Search over biaxial strain in the (0001) plane for a target density of ZrTi2 (P6/mmm)

The aim was to find the biaxial strain in the (0001) plane at which the density of ZrTi2 (P6/mmm) reached 5.314 g/cm³, within 0.006 g/cm³. This was answered with r2SCAN calculations in VASP 6.6.1. No runs were possible between or beyond the listed settings, which were 0, +0.5, +1 and +1.5 %.

The run at 0 % came first and gave 5.350 g/cm³. Because stretching a crystal usually lowers its density and the value so far was too high, the setting +0.5 % was tried next. It gave 5.312 g/cm³. This was within the tolerance, and the search ended after two runs. Interpolating between the runs gave about +0.474 % for exactly 5.314 g/cm³.